# Finding the share of Te replaced by Se at which ScTe (P6_3/mmc) reaches a target mean nearest-neighbour distance

We now ask at which share of Te replaced by Se the mean nearest-neighbour distance of ScTe (P6_3/mmc) reaches 2.7082 Å, to within 0.0020 Å, and we answer this with calculations using r2SCAN in VASP. The only settings at which we can run the calculation are 0, 25, 62.5, 87.5 and 100 %.

The search opens with a run at 0 %, which gives 2.9207 Å. A value that is too high at an end of the range tells us which way to go, since settings exist on one side only. The next step is 62.5 %, and this run gives 2.7469 Å. The straight line through the two most recent runs crosses the target at about 76 %. Taking the closest available setting, 87.5 %, we find 2.7135 Å. The last step went in the right direction but not far enough, so we move further on, to 100 %. It gives 2.7075 Å. That falls within the tolerance, so no further runs are needed, and the search is complete after four runs.